Calculations with optB88-vdW in CP2K are used to find which of 16 crystals of two elements reaches a volume per atom of 11.743 Å³, within 0.700 Å³. We go through the candidates one by one. The mean atomic mass is already known for every candidate. It is listed below.

\begin{tabular}{lrr}
\hline
candidate & structure & mean atomic mass (u) \\
\hline
NbTe2 & R3m & 116.0 \\
Zr5Se4 & I4/m & 85.8 \\
TeS3 & R-3c & 55.9 \\
AuBr & I4\_1/amd & 138.4 \\
Al2O3 & R3m & 20.4 \\
MgSc & CsCl type & 34.6 \\
MoS2 & P6\_3/mmc & 53.4 \\
Ta5Nb & R-3m & 166.3 \\
SrGa2 & P6/mmm & 75.7 \\
TiO2 & I4\_1/amd & 26.6 \\
NbSi & Cmmm & 60.5 \\
BaB6 & Pm-3m & 28.9 \\
AlAs & zinc blende & 51.0 \\
OsO3 & ReO3 type & 59.6 \\
ScBi & rock salt & 127.0 \\
TiAs & rock salt & 61.4 \\
\hline
\end{tabular}

We can make use of earlier results for crystals of two elements. In those, the mean atomic mass and the volume per atom mostly rise together, so a higher mean atomic mass points to a larger volume per atom. First in line is AlAs. The calculated volume per atom is 23.521 Å³. Too high. To bring the value down, we move to a lower mean atomic mass. The next candidate is Al2O3 with 20.4 u, and it gives 9.220 Å³. From the last two points, a straight line gives a mean atomic mass of about 25.8 u for the target. We pick TiO2, whose mean atomic mass of 26.6 u is nearest, and obtain 11.609 Å³. That value is near enough to the target, and we stop here with this crystal.